The mean nearest-neighbour distance of NiPtS2 (Pmmm) depends on the biaxial strain in the (001) plane. Using PBE in CP2K, we search for the setting that brings it to 2.2494 Å, within 0.0020 Å. The setup permits calculations at -3, -1.5, 0, +1.5 and +3 %, and no other values can be chosen.

The run at +3 % serves as a starting point and gives 2.2586 Å. The value obtained so far is too high. Since stretching a crystal usually moves its atoms apart, the next run uses 0 %, which gives 2.2394 Å. From the last two runs, a linear estimate gives about +1.6 %. The next run is made at +1.5 %, the setting closest to it, with the result 2.2486 Å. This result lies within the tolerance of the target, and the search ends here.